## Picking from point defects in crystals that contain selenium the crystal closest to a target change in volume per atom

Question: which of 10 point defects in crystals that contain selenium has a change in volume per atom of 2.2 %, within 0.1 %? We calculate the change in volume per atom with MACE-MPA-0 in MACE, one candidate at a time. For every candidate, the distance to the site's neighbours is available from earlier calculations. They are listed below.

| candidate | crystal structure | defect | mean distance to neighbours (Å) |
|---|---|---|---|
| CdAg2SnSeS3 | Cm | Zn-doped, cell of 32 atoms | 2.4242 |
| ZnHgSe2 | R3m | Au-doped, cell of 28 atoms | 2.6150 |
| ZnSe | zinc blende | Li-doped, cell of 32 atoms | 2.5189 |
| ZnIn2Se4 | I-42m | 25% Si | 2.3333 |
| LiGaSeS | Pmn2_1 | Zn-doped, cell of 32 atoms | 2.4115 |
| SnSeS | C2 | Sb-doped, cell of 24 atoms | 2.9429 |
| Sn4Te3Se | C2/m | 12.5% Al | 3.0219 |
| MgZnSeS | Pmm2 | Sb-doped, cell of 32 atoms | 2.7797 |
| Na3SbSeS3 | R3m | Sn-doped, cell of 32 atoms | 2.4617 |
| MgSe | zinc blende | As-doped, cell of 32 atoms | 2.5329 |

The choice is guided by earlier results for point defects in crystals that contain selenium, in which a larger distance to the site's neighbours mostly meant a larger change in volume per atom.

First candidate: Zn-doped LiGaSeS. Its change in volume per atom comes out at 0.2 %. Below target. Next is Au-doped ZnHgSe2, with a larger distance to the site's neighbours of 2.6150 Å. Result: -0.9 %. Au-doped ZnHgSe2 moves us away from the target instead of toward it. The distance to the site's neighbours alone does not settle it. We go on searching. Since that is too low, we pick a crystal with a larger distance to the site's neighbours, namely Sb-doped SnSeS at 2.9429 Å. It gives 1.1 %. The value falls short. A larger distance to the site's neighbours should help, so Sn4Te3Se with 12.5% Al, at 3.0219 Å. It gives 2.2 %. That settles it. This crystal is the one looked for.